Screening crystals that contain niobium for a wanted density of states near the Fermi level

The task is to find, among 9 crystals that contain niobium, a crystal with a density of states near the Fermi level of 0.734 states/eV per atom, to within 0.020 states/eV per atom, calculating one candidate at a time with PBEsol in CP2K 2026.2.

From earlier calculations we already know the mean nearest-neighbour distance of each candidate, which is listed here:

```
candidate  structure  mean nearest-neighbour distance (Å)
TaNbGe          P3m1                               2.6500
TaNbSiC          R3m                               2.3076
TaNbN2         P-3m1                               2.2098
Ta2Nb4CN2         C2                               2.1528
NbCo2Rh       P4/mmm                               2.5982
ZrNbPb2O6       P4mm                               2.1139
Hf2Nb3          Fmmm                               2.7878
NbIr6Mo        P-6m2                               2.7054
NbSiBi        P4/nmm                               2.7500
```

What guides the choice is a trend in earlier results for crystals that contain niobium: where the mean nearest-neighbour distance is larger, the density of states near the Fermi level is mostly higher too.

The first candidate is ZrNbPb2O6, with a density of states near the Fermi level of 0.349 states/eV per atom. Since that is too low, TaNbSiC, with a larger mean nearest-neighbour distance of 2.3076 Å, is next. Result: 0.646 states/eV per atom. We're below the target, so we pick NbCo2Rh, whose mean nearest-neighbour distance of 2.5982 Å is larger. That gives 0.850 states/eV per atom. If you put the results up on the board next to the rule that guided the search, they say the mean nearest-neighbour distance of the crystal we are looking for ought to lie between 2.3076 Å and 2.5982 Å. When we check the candidates we have not tried yet, though, none of them lands in that range. The nearest result was 0.646 states/eV per atom, which came from TaNbSiC.